Finding the strain along [010] under uniaxial stress that gives Si5GeC4 (Imm2) a target volume per atom

The task is to find the strain along [010] under uniaxial stress at which Si5GeC4 (Imm2) has a volume per atom of 11.85 Å³, to within 0.01 Å³. The volume per atom is calculated with r2SCAN in VASP. The available settings are -3, -2, -1 and 0 %, and no other values can be run.

The search begins with a run at 0 %, which gives 11.92 Å³. The value so far is too high. Since stretching a crystal usually gives it more volume, the next setting to try is −1 %, which gives 11.85 Å³. No more runs are needed, since this result is within the tolerance of the target.